For CsBa2AsBr2 (P-6m2), which biaxial strain in the (0001) plane gives a strain normal to the plane of 0.57 %, to within 0.08 %? Calculations with PBE, run in the unnamed code, will tell us. Calculations are possible at -1.5, -0.75, +0.75 and +1.5 %, but not at any setting in between.

Starting at -1.5 %, we obtain 0.80 %. The value so far is too high. Since a crystal that is stretched in a plane usually gets thinner across it, the next setting should be +0.75 %, which gives -0.38 %. A linear estimate from the last two runs puts the target at about -1.06 %. The nearest setting we can use is -0.75 %, giving 0.39 %. No available setting meets the target. The results for the neighbouring settings -1.5 % and -0.75 % bracket 0.57 %, yet both lie outside the tolerance. The best we can do is -0.75 %, which gives 0.39 %, and linear interpolation puts the target at roughly -1.08 %.